Which of the 8 crystals that contain tungsten has a volume per atom of 16.538 Å³? A result within 0.200 Å³ is accepted, and the volume per atom is obtained for each candidate separately from PET-OMAD-S calculations in UPET.

Values of mean atomic mass, already available for all candidates, are listed here.

```
candidate        mean atomic mass (u)
TaWBC (P-6m2)                      97
NiW2B2 (Immm)                      90
Ta5Pt2W (P-4m2)                   185
WSiC2 (P6_3mc)                     59
HfWH2O6 (R-3)                      46
Cr3W (Fm-3m)                       85
Ti4W5 (P-3m1)                     123
TaNb2WO8 (P-1)                     57
```

For crystals that contain tungsten, earlier results indicate that the volume per atom is mostly larger where the mean atomic mass is higher. This trend is used in choosing the next candidate. A first calculation is made for TaNb2WO8, giving 11.496 Å³. Since the result falls short of the target, the next candidate should have a higher mean atomic mass. Ti4W5 is chosen (123 u), and 15.596 Å³ is obtained. A value below the target calls for a crystal with a higher mean atomic mass. The choice falls on Ta5Pt2W (185 u), which yields 16.632 Å³. This crystal meets the target within the tolerance, and no further candidates are examined after three runs.